For Ti (hcp), the biaxial strain in the (0001) plane that brings the strain normal to the plane to -1.313 % within 0.100 % was sought through calculations with PBEsol in the unnamed code. Calculations can be performed only at the following settings: -1.6, -0.8, +0.8 and +1.6 %.

The search was begun at +0.8 %, where -0.698 % was obtained. The result up to this point was too high. This, together with the fact that a crystal that is stretched in a plane usually gets thinner across it, led to +1.6 % being calculated next, and -1.327 % was obtained. The value agrees with the target of -1.313 % within the tolerance, and the search was therefore stopped after two runs.